## Searching crystals that contain tantalum for a given density of states near the Fermi level

Among 13 crystals that contain tantalum, the goal is a density of states near the Fermi level of 0.184 states/eV per atom, within 0.040 states/eV per atom. Candidates are calculated individually with PBEsol using the unnamed code.

The mean atomic mass is already known for every candidate, as listed below.

```
candidate  structure  mean atomic mass (u)
TaV2N3           R32                    54
TaAu          P4/nmm                   189
TiTaRhRu        P4mm                   108
TaAsP           C2/m                    96
TaVW2         P4/mmm                   150
TaSi4C5         Imm2                    35
TaMo2N3          R32                    69
TiTaCN           R3m                    64
TaWMo2P4        Pmm2                    85
Ta2I            C2/m                   163
Ta3Ge          Pm-3n                   154
Ta3AlC         Pm-3m                   116
TaWN2          P-6m2                    98
```

Among crystals that contain tantalum, the earlier results show a trend: a higher mean atomic mass mostly comes with a higher density of states near the Fermi level. This tells us where to look.

1. For the first calculation I took Ta2I. The result is 0.896 states/eV per atom.
2. That is too high, so the next candidate should have a lower mean atomic mass: TaWMo2P4, with 85 u. It gives 0.434 states/eV per atom.
3. A straight line through the last two results puts the target at a mean atomic mass of about 43 u. Of the remaining candidates, TaSi4C5 is closest, at 35 u, and it gives 0.189 states/eV per atom.

This crystal matches the target within tolerance, which ends the search.